Question: which of 11 crystals that contain aluminium has a formation energy of -0.28 eV/atom, within 0.04 eV/atom? The formation energy is calculated with PBE in VASP, one candidate at a time.

From earlier calculations, the candidates have the following volumes per atom:

```
candidate            volume per atom (Å³)
AlBN2 (P3m1)                          8.4
Cs3NbAl2Si3 (P-62m)                  34.3
TmAlFe2 (Pnma)                       16.6
NbAl12 (Im-3)                        17.3
Al2CoNi2 (Imm2)                      12.1
AlAgTe2 (R3m)                        32.1
InAlSb2 (Cm)                         26.0
YAl3P2N2 (Cm)                        16.7
Sm2Al6NiGe4 (R-3m)                   20.0
Al3Ga3Sb5N (Pmm2)                    26.4
AlCuAgPt (Pmmm)                      14.8
```

In earlier results for crystals that contain aluminium, volumes per atom and formation energies mostly rise together. A larger volume per atom thus suggests a higher formation energy.

For YAl3P2N2, the first candidate, the formation energy is -0.90 eV/atom. Since the value is too low, the next candidate has a larger volume per atom: AlAgTe2, with 32.1 Å³. Result: -0.25 eV/atom. That is the crystal we were looking for, found after two runs.